### Finding the right biaxial strain in the (0001) plane for a chosen effective electron mass in Mo2SeS3 (P3m1)

For Mo2SeS3 (P3m1), the aim is an effective electron mass of 0.56 mₑ, within 0.01 mₑ. The question is what biaxial strain in the (0001) plane gets there, and PBEsol calculations in GPAW 26.7.0 answer it. Structural relaxation was done beforehand, with PBE+D3(BJ). Not every setting is open to calculation. Runs can be carried out at -3, -1.5, 0 and +1.5 % only.

A first calculation is made at +1.5 %. It returns 0.62 mₑ. With the first run at a limit of the range and its value too high, the remaining candidates all lie on one side. Trying -1.5 % next gives 0.50 mₑ.

By a linear estimate from the last two runs, the target lies near 0.0 %. The run at 0 %, the nearest setting available, gives 0.56 mₑ. Close enough: the search is complete.

Here are all of those runs side by side, in the order in which they were carried out.

| strain (%) | electron mass (mₑ) |
|---|---|
| 1.5 | 0.62 |
| -1.5 | 0.50 |
| 0 | 0.56 |